Finding a crystal with a chosen maximum zone-centre phonon frequency without LO shift among crystals of space group Cm

Among 15 crystals of space group Cm, we search for one with a maximum zone-centre phonon frequency without LO shift of 562.13 cm⁻¹ within 20.00 cm⁻¹, calculating each candidate separately with PET-OMat-S in UPET 0.3.1.

For each candidate, the volume per atom was already available from earlier calculations:

| candidate | volume per atom (Å³) |
|---|---|
| Al3Ga2Sb2As3 | 26.0 |
| Ti2Nb3CrN6 | 10.2 |
| In5BP6 | 23.3 |
| AlCoNi | 11.6 |
| Zr5Hf2CN6 | 12.1 |
| HgPb3Se2S2 | 33.9 |
| In4SbP3 | 28.8 |
| TaAl2SbO8 | 12.1 |
| CoIr2Ru | 13.5 |
| Ta4Nb2N3 | 13.6 |
| AlGaIn2AsN3 | 15.9 |
| Al2In3SbAs4 | 28.3 |
| Si4Ge7Sn | 23.5 |
| GaAuHg2Se3S | 27.1 |
| Ni5Pd3Si8 | 13.3 |

Earlier results for crystals of space group Cm show that those with a larger volume per atom mostly have a lower maximum zone-centre phonon frequency without LO shift. This was used to guide the choice of the next candidate.

The first candidate is Ti2Nb3CrN6, and its maximum zone-centre phonon frequency without LO shift comes out as 603.72 cm⁻¹. Since the value is too high, the next candidate is Zr5Hf2CN6, with a larger volume per atom of 12.1 Å³. Its result is 588.78 cm⁻¹. A straight line through the last two results suggests a volume per atom near 15.5 Å³. Of those remaining, AlGaIn2AsN3 (15.9 Å³) is closest, and it gives 624.87 cm⁻¹. Against the rule of thumb, AlGaIn2AsN3 gives a result further from the target. The volume per atom alone therefore does not decide the outcome, and the search goes on. Since the value is too high, the next candidate is In5BP6, with a larger volume per atom of 23.3 Å³. Its result is 552.45 cm⁻¹. This crystal is therefore the one the search was looking for.